I now ask what biaxial strain in the (0001) plane brings the mean nearest-neighbour distance of W2Mo2TeS7 (P3m1) to 2.460 Å, allowing a tolerance of 0.001 Å. To find out, I carried out a series of GFN1-xTB calculations in tblite. Calculations are available only at the following settings: 0, +0.75, +1.5 and +2.25 %.

At +2.25 %, the starting point, the result is 2.470 Å. The value so far is too high. Since stretching a crystal usually moves its atoms apart, I move to +1.5 %, which gives 2.465 Å. On a linear estimate from the last two runs, the target lies at about +0.75 %. The next run was therefore at +0.75 %, which is as close as the settings allow, and it gives 2.460 Å. That is close enough to 2.460 Å, and the search is complete.